This entry records a search for the biaxial strain in the (100) plane that brings the density of NiCu (P4/mmm) to 8.621 g/cm³, with a tolerance of 0.030 g/cm³. Each run uses PBE in Quantum ESPRESSO. Runs can be carried out at 0, +1.5, +3 and +4.5 %, and nowhere in between.

At 0 %, the first calculation gives 8.977 g/cm³. At this stage the result is too high. It is known that stretching a crystal usually lowers its density, so the search moved to +3 %, which gave 8.641 g/cm³. This meets the target within the tolerance, so the search is complete after two runs.